## Picking a crystal by its minimum direct gap: a look at crystals that contain tin

Which of 12 crystals that contain tin has a minimum direct gap of 1.2 eV, within 0.1 eV? To find out, we calculate the minimum direct gap with PBEsol in Quantum ESPRESSO, one candidate at a time. We can start from earlier results, which give the following values of formation energy for the candidates.

\begin{tabular}{lr}
\hline
candidate & formation energy (eV/atom) \\
\hline
NaSnP (P6\_3mc) & -0.310 \\
Al2SnO5 (Pnma) & -2.440 \\
ZnGe2SnN4 (Cm) & 0.050 \\
Zn3SnO4 (Cm) & -1.284 \\
CaSnO3 (R-3) & -2.359 \\
Tl2Au2SnS4 (Ibam) & -0.244 \\
Sn3N4 (P31c) & 0.196 \\
Ba2TiSnO6 (P4mm) & -2.769 \\
Li8SnO6 (P6\_3cm) & -1.869 \\
CaSnN2 (R-3m) & 0.027 \\
SnSiO4 (I4\_1/amd) & -2.174 \\
Na2SnPbI6 (P4/mmm) & -0.832 \\
\hline
\end{tabular}

Among crystals that contain tin, a higher formation energy has mostly gone together with a smaller minimum direct gap in earlier results. That helps decide which candidate to try.

ZnGe2SnN4 goes first, and its minimum direct gap comes out at 0.8 eV.

The value lies below the target. A crystal with a lower formation energy should help, so NaSnP (-0.310 eV/atom) is next, giving 1.2 eV.

That settles it: this crystal is the one we were after.